This section follows a search through 10 crystals of space group P6_3mc for a band gap of 0.89 eV, with a tolerance of 0.04 eV, where each candidate was calculated in turn with PBE in Elk 10.4.9. The crystal structures used here had been relaxed beforehand with PBEsol. The following table gives the known mean atomic mass of each candidate.

| candidate | mean atomic mass (u) |
|---|---|
| TaSn | 149.8 |
| HfC | 95.3 |
| SiSn | 73.4 |
| ZnS | 48.7 |
| LiCuSb | 64.1 |
| LiBeSb | 45.9 |
| SnC | 65.4 |
| MoN | 55.0 |
| ZrSiC2 | 35.8 |
| LiZnSb | 64.7 |

The choice of candidates was guided by a trend seen earlier for crystals of space group P6_3mc: where the mean atomic mass is higher, the band gap is mostly smaller.

1. Starting with LiBeSb, the calculation yields 0.83 eV.
2. As the result falls short of the target, ZrSiC2, with a lower mean atomic mass of 35.8 u, is calculated next and gives 0.86 eV.

This is the crystal the search was looking for, so no further candidates were examined.